We look for a crystal among 12 crystals that contain sodium with a density of 5.792 g/cm³, to within 0.200 g/cm³. Each candidate is calculated separately, using CHGNet 0.3.0 in the chgnet package. We already have the mean atomic mass for all candidates, as listed here.

| candidate | mean atomic mass (u) |
|---|---|
| NaLi4Ag3S4 (P-43m) | 42 |
| Na3N (P6_3/mmc) | 21 |
| K2NaRhF6 (Fm-3m) | 32 |
| KNaPbN2 (P-4m2) | 59 |
| NaGdGa6 (P4/mmm) | 75 |
| NaTaO3 (R3c) | 50 |
| NaRhO2 (R-3m) | 39 |
| NaBiS2 (R-3m) | 74 |
| NaMoF6 (Fm-3m) | 29 |
| Na2MnO3 (C2/m) | 25 |
| NaNiO2 (R-3m) | 28 |
| NaLaTaRuO6 (F-43m) | 54 |

Earlier results for crystals that contain sodium show that those with a higher mean atomic mass mostly have a higher density. This guides which candidate to try next. First up is NaTaO3, with a result of 6.865 g/cm³. Since the value is too high, we pick NaRhO2, whose mean atomic mass is lower at 39 u. The calculation gives 5.861 g/cm³. With 5.861 g/cm³, NaRhO2 meets the target. In total we needed two runs.